This record follows a search through 10 crystals of 5 elements for a formation energy of −0.71 eV/atom, within 0.09 eV/atom. Each candidate is calculated in turn with r2SCAN, using VASP 6.6.1.

Earlier calculations provide the mean nearest-neighbour distance for all candidates. They are collected here.

```
candidate	mean nearest-neighbour distance (Å)
Al3GaIn2As3N3 (Cm)	2.08
Al2GaIn5Sb5P3 (Pm)	2.57
MgZn2Si2GeP6 (Cm)	2.27
HfGa4Si2GeO14 (Cm)	1.74
CuAgHgPbS4 (I-4)	2.39
In3AgSbAsSe2 (Pmm2)	2.67
Ti4Ta2NbMoC8 (Pm)	2.19
AlGaCu2Se2S2 (C2)	2.32
BaCaZrNbO6 (Amm2)	2.16
MgHfCdGeO6 (R3)	1.97
```

Earlier results for crystals of 5 elements show that those with a larger mean nearest-neighbour distance mostly have a higher formation energy. This guides the choice of the next candidate.

The first candidate is In3AgSbAsSe2, whose formation energy comes out at −0.40 eV/atom. Since the result exceeds the target, the next choice is Al2GaIn5Sb5P3, whose mean nearest-neighbour distance of 2.57 Å is smaller. It yields −0.26 eV/atom. The result for Al2GaIn5Sb5P3 moved away from the target, against the rule of thumb, so the mean nearest-neighbour distance is not all that counts. The search continues. Since the result exceeds the target, the next choice is AlGaCu2Se2S2, whose mean nearest-neighbour distance of 2.32 Å is smaller. It yields −0.75 eV/atom. This crystal meets the target of −0.71 eV/atom, and the search stops after three runs.